The task: among 8 crystals of four elements, find a crystal with a formation energy of -0.635 eV/atom, within 0.030 eV/atom. The unnamed code with r2SCAN+rVV10+SOC calculates one candidate after another.

We start from the mean atomic mass of each candidate, which the table gives:

```
candidate,mean atomic mass (u)
InBiTe2Se (R3m),132
InGe2SbS5 (P3m1),60
ZnPbTeSe (R3m),120
TaNbAl10Pt4 (Cmmm),83
GeBi2Te2S2 (Imm2),116
Mg2GaAgS4 (I-42m),44
KMg2GaS4 (I-42m),36
Ga2Cu2TeS3 (C2),61
```

Among crystals of four elements, a higher mean atomic mass mostly goes with a higher formation energy, as earlier results show. The search uses this to choose its candidates.

1. We begin with KMg2GaS4 and obtain -1.422 eV/atom.
2. Too low, so we pick a crystal with a higher mean atomic mass, namely GeBi2Te2S2 at 116 u. It yields -0.135 eV/atom.
3. A linear estimate gives a mean atomic mass of about 85 u. TaNbAl10Pt4 comes nearest among the remaining candidates, with 83 u, and its result is -0.627 eV/atom.

So the search ends here, with the crystal it looks for.